To find a crystal among 11 crystals that contain silicon with a mean nearest-neighbour distance of 1.757 Å, within 0.030 Å, the candidates were calculated one by one with PET-OMat-S, using UPET 0.3.1.

The following table lists the known mean atomic mass of each candidate.

| candidate | mean atomic mass (u) |
|---|---|
| Si3Ge2SnN8 (C2/m) | 32.88 |
| Pt3Si2 (Cmcm) | 128.28 |
| Zn3SiGe2C3S3 (P31m) | 41.81 |
| Hf3SiGe2N8 (Pm) | 58.63 |
| LaIr3SiGe (P-6m2) | 136.05 |
| Ta5V2SiC6 (R3m) | 79.06 |
| CoPdPtSi3 (P4mm) | 74.11 |
| Ti2SiO6 (C2) | 24.42 |
| Ta2PtWSi2Ge2 (Pm) | 117.78 |
| Zr2NbRu3Si3 (Amm2) | 73.65 |
| CuSi2P3 (P3m1) | 35.44 |

The choice was guided by earlier results for crystals that contain silicon, in which a higher mean atomic mass mostly went with a larger mean nearest-neighbour distance. First, Pt3Si2 was calculated, with a result of 2.495 Å. Since the result was too high, the next candidate was chosen with a lower mean atomic mass. This was Zn3SiGe2C3S3 (41.81 u), which gave 2.071 Å. As the result lay above the target, Ti2SiO6 was taken next for its lower mean atomic mass of 24.42 u, and it gave 1.717 Å. From the last two results, a straight line suggested a mean atomic mass of about 26.38 u. Among those left, Si3Ge2SnN8 was nearest at 32.88 u, and its result was 1.869 Å. The search ended without a match. Based on the results and the rule that guided the search, the wanted crystal should have had a mean atomic mass between 24.42 u and 32.88 u, but none of the untried candidates fell in that range. The closest result was that of Ti2SiO6, at 1.717 Å.